The goal is a volume per atom of 9.903 Å³ for H4C9N2O (C2/m), give or take 0.030 Å³. The question is what biaxial strain in the (010) plane gets there. We use r2SCAN+D3(BJ) calculations in the unnamed plane-wave code to find out. Runs were possible at a fixed set of settings only. These were -2, -1, 0, +1 and +2 %.

A first calculation at 0 % gives 9.569 Å³.
The search tries +1 % next and gets 9.734 Å³. The reason for this choice is simple. The value was too low, and stretching a crystal usually gives it more volume.
Fitting a straight line to the last two runs gives about +2.0 %. So the next run is at +2 %. It gives 9.918 Å³.
This is close enough to the target of 9.903 Å³. The search stops after three runs.